# Search among films with (001) faces that contain tin for a given surface energy

Using r2SCAN in VASP, candidates from 12 films with (001) faces that contain tin are calculated one after another until one has a surface energy of 0.50 J/m², within 0.02 J/m².

Earlier calculations give the following mean nearest-neighbour distance for the candidates.

| candidate | crystal structure | film | mean nearest-neighbour distance (Å) |
|---|---|---|---|
| RhSn(001) | P2_13 | 5.1 Å | 2.6385 |
| HfSnO4(001) | P2_1/c | 10.7 Å | 2.0091 |
| SnTe(001) | rock salt | 6.3 Å | 2.8990 |
| PtSnSe(001) | P2_13 | 9.5 Å | 2.5034 |
| Sn(001) | I4_1/amd | 11.1 Å | 2.9662 |
| PtSn4(001) | Ccce | 9.6 Å | 2.6847 |
| Ni3Sn2Bi2(001) | C2/m | 15.7 Å | 2.6126 |
| CuAgAu2Sn2(001) | Immm | 6.8 Å | 2.8267 |
| CuAgSn(001) | I4/mmm | 6.3 Å | 2.6870 |
| AuSn4(001) | Ccce | 13.0 Å | 2.7854 |
| GeSnO4(001) | I4_1/a | 10.7 Å | 1.8552 |
| ZnSi2SnO6(001) | C2/c | 5.1 Å | 1.6861 |

The choice is guided by earlier results for films with (001) faces that contain tin: where the mean nearest-neighbour distance is larger, the surface energy is mostly lower.

Calculated first, ZnSi2SnO6(001) has a surface energy of 0.69 J/m².

Too high, so next is HfSnO4(001), with its larger mean nearest-neighbour distance (2.0091 Å). It comes out at 1.63 J/m².

HfSnO4(001) goes the wrong way despite its mean nearest-neighbour distance. Other factors count too, and the search continues. Since the result is too high, I moved to a crystal with a larger mean nearest-neighbour distance, namely Sn(001) (2.9662 Å), which gives 0.50 J/m².

This is the crystal that was sought, and the search ends.